### CdTe (zinc blende): biaxial strain in the (001) plane required for a target mean nearest-neighbour distance

The biaxial strain in the (001) plane is sought at which CdTe (zinc blende) has a mean nearest-neighbour distance of 2.813 Å, within 0.001 Å, using calculations with SCAN in GPAW. Calculations are available only at -2.4, -1.2, 0, +1.2 and +2.4 %.

The search starts at 0 %, which gives 2.820 Å. It is known that stretching a crystal usually moves its atoms apart. As the current value is too high, the next run uses -2.4 % and gives 2.805 Å. A linear estimate from the last two runs puts the target near -1.1 %. The closest setting available is -1.2 %, which gives 2.813 Å. This lies within the tolerance, and the search ends after three runs.